Search among sheets that contain antimony for a chosen electron affinity

Which of 14 sheets that contain antimony has an electron affinity of 3.486 eV, within 0.050 eV? The electron affinity is calculated for one candidate at a time with r2SCAN+D3(BJ) in the unnamed plane-wave code. The table lists the mean nearest-neighbour distance of each candidate, taken from earlier calculations.

```
candidate	form	mean nearest-neighbour distance (Å)
BiSb5Te9	single layer	3.023
Bi5SbTe9	single layer	3.068
InSbS	2 layers	2.623
Bi2Sb4Te9	single layer	3.033
BiSbS2I2	2 layers	2.743
Sb4Se3S3	single layer	2.716
Bi4Sb2Te9	single layer	3.055
In2Bi2Sb2Te9	2 layers	2.975
SbS2	2 layers	2.307
SbSe2	single layer	2.500
BiSbTeSe2	2 layers	2.931
Sb2Te3	single layer	3.025
SiSbTe3	4 layers	2.592
GeSbTe3	single layer	2.653
```

Among sheets that contain antimony, those with a larger mean nearest-neighbour distance mostly have a larger electron affinity. The search uses this as a guide.

Starting with BiSb5Te9 gives 4.191 eV. This is too high. A crystal with a smaller mean nearest-neighbour distance is next: SiSbTe3, with 2.592 Å. It gives 3.951 eV. The result is above the target. The next candidate should have a smaller mean nearest-neighbour distance. SbS2, at 2.307 Å, gives 3.508 eV. This crystal is the match. The search took three runs.